Task: among 12 crystals of three elements, find one whose minimum direct gap is 7.447 eV, within 0.200 eV. Candidates are computed one after another. We use SCAN in VASP 6.6.1. The formation energies below are taken from earlier calculations, one per candidate.

| candidate | structure | formation energy (eV/atom) |
|---|---|---|
| YAlO3 | P3m1 | −3.363 |
| ZrSiO4 | Pmn2_1 | −3.177 |
| Ca3SnSe4 | Pmmm | −1.781 |
| BaMgC4 | Cmmm | 0.214 |
| Si4Ge5Sn | I-4m2 | 0.069 |
| NaYF4 | R-3m | −3.979 |
| SiGeO4 | F-43m | −2.348 |
| TiSiO4 | F-43m | −3.160 |
| ZrHfO4 | P-4m2 | −3.850 |
| MgZnTe2 | P-4m2 | −0.713 |
| Cu2PbO2 | C2/c | −0.834 |
| ZnPbTe2 | P-4m2 | −0.251 |

We limit the rule to crystals of three elements. For these, earlier results show that a higher formation energy mostly means a smaller minimum direct gap. The next candidate is chosen accordingly. The search begins with BaMgC4. It gives 2.622 eV. The result lies below the target. So we move to a lower formation energy. YAlO3, with −3.363 eV/atom, gives 3.778 eV. Too low. The next candidate needs a lower formation energy. We take NaYF4, at −3.979 eV/atom. The result is 7.556 eV. This crystal fits. The search is complete after three runs.